# Locating a prescribed formation energy within crystals that contain aluminium

This search runs through 14 crystals that contain aluminium one at a time, calculating the formation energy with PBE in CP2K, until one gives -1.82 eV/atom within 0.08 eV/atom.

Known values of the volume per atom, from previous calculations, for all candidates:

```
candidate       structure  volume per atom (Å³)
ScAlAs2               R3m                26.166
YSc4AlIn2N8            Pm                12.030
Al2PN              Pmc2_1                14.997
AlAuO2               R-3m                11.319
AlGaCu2Se4          P-3m1                23.375
Al2CuRh            P4/mmm                13.531
AlGaCo       half-Heusler                15.179
AlGa2P3              P3m1                20.952
Al2InSbP2            P3m1                25.693
Al2GeO5              Pnma                11.327
ScAlN2                R3m                12.646
AlGaO3             Pmn2_1                14.643
AlIn3Bi2As2            Cm                32.959
NbAl3              I4/mmm                16.047
```

Earlier results for crystals that contain aluminium show that those with a larger volume per atom mostly have a higher formation energy. This guides the choice of candidates. The first candidate is AlGaCo. Its formation energy comes out as -0.18 eV/atom. The value is too high. The candidate AlAuO2 has a smaller volume per atom, 11.319 Å³, and its result is -1.87 eV/atom. This matches -1.82 eV/atom within the tolerance. The search ends here.